**Steering SnO2 (rutile) towards a target volume per atom through the share of Sn replaced by Ti**

We set out to find which share of Sn replaced by Ti gives SnO2 (rutile) a volume per atom of 11.953 Å³, within 0.070 Å³, by calculating with rigid-ion Morse in LAMMPS. Only certain settings are open to the calculations here, namely 0, 25, 50, 75 and 100 %.

A first calculation at 75 % comes out at 10.842 Å³. This is below the target, but one run alone cannot say in which direction to move. A second run at 50 % gives 11.226 Å³. A straight line through the last two runs reaches the target at about 3 %. The nearest available setting is 0 %, which gives 11.966 Å³. Close enough to the target of 11.953 Å³, that result ends the search.